Goal: an electron affinity of 4.49 eV, within 0.06 eV, among 11 films that contain aluminium. Method PBEsol+D3(BJ), program GPAW 26.7.0, one crystal per run. Input structures: relaxed with r2SCAN.

Candidates with their band gap, as calculated before:

| candidate | crystal structure | film | band gap (eV) |
|---|---|---|---|
| AlN(10-10) | P6_3/mmc | 17.2 Å | 1.89 |
| AlInSbP(11-20) | R3m | 6.4 Å | 0.43 |
| AlIn2P3(010) | Cc | 10.5 Å | 1.44 |
| Al2O3(001) | C2/m | 10.9 Å | 2.89 |
| AlGaInAs3(10-10) | P6_3mc | 10.6 Å | 0.82 |
| Al2InP3(11-20) | P3m1 | 4.0 Å | 2.19 |
| Al2GaAs2P(11-20) | P3m1 | 7.9 Å | 1.14 |
| AlBN2(11-20) | P3m1 | 4.3 Å | 1.92 |
| Al4GaP5(100) | Imm2 | 7.8 Å | 1.37 |
| Al3As2P(100) | I-4m2 | 10.0 Å | 0.81 |
| AlGaInN3(001) | P2_1 | 9.8 Å | 1.62 |

Guide for the search: in earlier results for films that contain aluminium, electron affinity mostly falls as band gap rises, a larger band gap going with a smaller electron affinity. The first candidate, AlBN2(11-20), gives 3.09 eV. This is too low, so the next candidate has a smaller band gap: AlInSbP(11-20), with 0.43 eV. It gives 4.61 eV. Estimate by straight line: band gap ≈ 0.55 eV. Next Al3As2P(100) (0.81 eV): 4.50 eV. This crystal fits. No further candidates checked.